The question is which of 15 crystals of space group Fm-3m reaches a band gap of 6.433 eV, within 0.100 eV. Candidates are calculated one after another using PBE in FLEUR MaX-R8.1. Relaxation was done separately, with LDA, ahead of these calculations.

Candidates with their known mean atomic mass:

```
candidate  mean atomic mass (u)
Sr2FeI6                   110.3
Cs2SnCl6                   66.4
K2TaNbO6                   44.8
LiPt7                     171.6
Sr2ZnMoO6                  43.3
BaSrTi2O6                  41.7
Cs2TlBiF6                  79.3
Ba2TiSnO6                  53.7
Cs2TeCl6                   67.3
Cs2InBiF6                  70.4
LiAg7                      95.3
Li6MgCl8                   23.3
Ba2ZrTiO6                  51.0
LiPd7                      94.0
BaSrZr2O6                  50.3
```

The choice follows earlier results for crystals of space group Fm-3m: those with a higher mean atomic mass mostly have a smaller band gap.

Starting with Cs2InBiF6: 1.543 eV. To raise the result, the next crystal has a lower mean atomic mass: BaSrTi2O6, at 41.7 u. Its calculation gives 1.915 eV. Since the value is too low, Li6MgCl8 is tried next for its lower mean atomic mass of 23.3 u. It gives 6.420 eV. That matches the target of 6.433 eV within the tolerance. Search done after three runs.